For Zn5Se2S3 (C2), I searched for the share of Se replaced by Te that gives a lattice parameter c of 8.679 Å within 0.010 Å, using PBEsol in the unnamed code. There are no runs outside 0, 25, 50, 75 and 100 %, so intermediate settings cannot be checked.

I began at 0 % and got 8.639 Å. Result of the first run is too low, and it was taken at the outermost setting. The search therefore continues on the only side left, with 50 %, giving 8.769 Å. A straight line through the last two runs hits the target at about 15 %. The nearest available setting is 25 %, which gives 8.705 Å. Neither 0 % nor 25 % gets within the tolerance, although the two are neighbours and their results enclose 8.679 Å. Closest: 25 % (8.705 Å). If the value varied linearly between them, the target would be reached at about 15 %.